## Looking through crystals of space group P4/nmm for a target quasiparticle mass enhancement

This search goes through 12 crystals of space group P4/nmm, calculating one quasiparticle mass enhancement at a time with PBEsol+DMFT in w2dynamics, until one comes within 0.030 of 1.326. Note the two steps: the structures were relaxed with r2SCAN, and the properties were calculated afterwards with a different method. DMFT describes the paramagnet at 600 K.

From earlier calculations, the candidates have the following values of maximum instantaneous d-shell moment.

```
candidate  max. instantaneous moment of a d shell (μB)
NiPdGe                                             1.0
TiTaCu                                             1.6
PtRu                                               1.6
TiVC                                               1.9
ZnCr4Ga                                            2.3
ZrCoBC                                             1.4
TaPd                                               0.8
TaNi                                               1.0
TiCuW                                              1.6
CaFeAsF                                            1.9
TiVAs                                              2.0
MgCr4Ga                                            2.5
```

For crystals of space group P4/nmm, a larger maximum instantaneous d-shell moment has mostly gone together with a larger quasiparticle mass enhancement in earlier results, and this helps us decide which candidate to try.

First, we calculate TiCuW. The result is 1.080.

The value lies below the target. We therefore choose a crystal with a larger maximum instantaneous d-shell moment, namely TiVAs (2.0 μB), which gives 1.341.

That is close enough to 1.326, and the search among the crystals is complete.